Goal: a mean nearest-neighbour distance of 2.7612 Å for K4ZnP2 (R-3m), within 0.0020 Å, by choice of thickness of a film with (11-20) faces. The runs are done with r2SCAN in the unnamed plane-wave code. The choice of settings is limited to 5.7, 8.5, 11.3 and 14.2 Å.

The first run, at 5.7 Å, gives 2.7262 Å.
The first result, taken at an end of the range, was too low. This leaves only one direction open. Running with 11.3 Å gives 2.7656 Å.
The results at 5.7 Å and 11.3 Å lie on either side of the target. The run at 8.5 Å, between them, yields 2.7612 Å.
This meets the target of 2.7612 Å within the tolerance, and the search stops.